Worked exercise: searching crystals of space group Pmn2_1 for a given density of states near the Fermi level

Among 9 crystals of space group Pmn2_1, one with a density of states near the Fermi level of 0.649 states/eV per atom, within 0.010 states/eV per atom, is to be found. Candidates are calculated one by one with LDA in SIESTA. The atomic positions and cell shapes come from an earlier relaxation with PBEsol.

We already know the mean atomic mass of all candidates:

| candidate | mean atomic mass (u) |
|---|---|
| NiPdGe2 | 77.6 |
| CoPtB2 | 68.9 |
| HfTiN | 80.1 |
| GeSn2C | 80.5 |
| Ni2SiGe | 54.5 |
| ScTaB2 | 61.9 |
| FeCoB2 | 34.1 |
| Pd2SiGe | 78.4 |
| Pt2SiGe | 122.7 |

Among crystals of space group Pmn2_1, a higher mean atomic mass mostly goes with a lower density of states near the Fermi level, according to earlier results. This helps us choose the next candidate.

For the first candidate, Pd2SiGe, we obtain a density of states near the Fermi level of 0.287 states/eV per atom. This is too low, so we turn to a crystal with a lower mean atomic mass: FeCoB2, with 34.1 u. It gives 0.655 states/eV per atom. We have found the crystal we were looking for, which ends the search.